Problem: at which strain along [0001] under uniaxial stress does the minimum direct gap of Al8Sb3As3P2 (P3m1) reach 0.468 eV, within 0.009 eV? We answer this with r2SCAN calculations in VASP 6.6.1. Calculations are available only at the following settings: -2.4, -1.2, 0, +1.2 and +2.4 %.

At 0 %, the first result is 0.572 eV. So far the value is above the target. A second point at +2.4 % gives 0.650 eV. Next, a straight line through the two latest points suggests about −3.2 %. The nearest available choice, −2.4 %, yields 0.470 eV. This is within the tolerance, so the search ends.